Goal: an ionisation energy of 6.69 eV, within 0.09 eV, among 10 films with (110) faces. Method r2SCAN, program VASP 6.6.1, one crystal per run. Before the runs, all structures had been relaxed with PBE.

Candidates with their band gap, as calculated before:

| candidate | crystal structure | film | band gap (eV) |
|---|---|---|---|
| Al2O3(110) | C2/m | 5.7 Å | 4.614 |
| ZnGeAs2(110) | I-42d | 10.2 Å | 0.616 |
| CdPdO2(110) | Pmna | 5.3 Å | 0.952 |
| Ge6P2N4O3(110) | – | 9 Å, P at the surface | 0.716 |
| GaN(110) | zinc blende | 9.7 Å | 1.803 |
| SnC(110) | zinc blende | 9.0 Å, H-capped | 1.953 |
| Mg2As2O7(110) | C2/m | 5.2 Å | 3.759 |
| AlAs(110) | zinc blende | 12.2 Å | 1.355 |
| Si4SO7(110) | – | 12 Å, S at the surface | 3.556 |
| BN(110) | zinc blende | 5.1 Å | 3.169 |

For films with (110) faces, earlier results give a trend: where the band gap is larger, the ionisation energy is mostly higher. The choice of candidates follows this.

First candidate: ZnGeAs2(110). Ionisation energy: 5.20 eV. Below target, so larger band gap next: SnC(110), band gap 1.953 eV, gives 4.68 eV. Away from the target with SnC(110), contrary to what band gap suggested. Continuing the search. To bring the result up, Al2O3(110) is calculated next, with a larger band gap of 4.614 eV. It gives 7.49 eV. Estimate by straight line: band gap ≈ 3.856 eV. Next Mg2As2O7(110) (3.759 eV): 8.05 eV. Mg2As2O7(110) moved the result away from the target, against the rule of thumb. Band gap does not decide alone. Search continues. Since the result lies above the target, the next candidate should have a smaller band gap. This is BN(110), with 3.169 eV, and its calculation gives 6.75 eV. Accepted as the crystal looked for. Total: five runs.